Among 9 crystals of space group Fmmm that contain nickel, the one with a density of 8.31 g/cm³, within 0.04 g/cm³, is sought. Candidates are calculated one after another with MACE-MPA-0, using MACE.

Known values of the mean atomic mass for all candidates are given in the table.

| candidate | mean atomic mass (u) |
|---|---|
| Fe2Co3Ni3 | 58 |
| FeCo7Ni8 | 59 |
| FeNi | 57 |
| MnFe4Co6Ni4Pd | 61 |
| CoNiB | 43 |
| FeNiB | 42 |
| FeNi8Pt7 | 118 |
| NiCu3O4 | 39 |
| Mn2Fe3Ni7 | 57 |

In selecting candidates, use was made of the observation that crystals of space group Fmmm that contain nickel with a higher mean atomic mass mostly have a higher density, according to earlier results.

1. The first calculation, for FeNiB, yields a density of 7.78 g/cm³.
2. To raise the result, a candidate with a higher mean atomic mass is selected: CoNiB (43 u), giving 8.19 g/cm³.
3. This result is too low, so a crystal with a higher mean atomic mass is taken next: FeNi, with 57 u. It gives 8.29 g/cm³.

This crystal is therefore the one sought.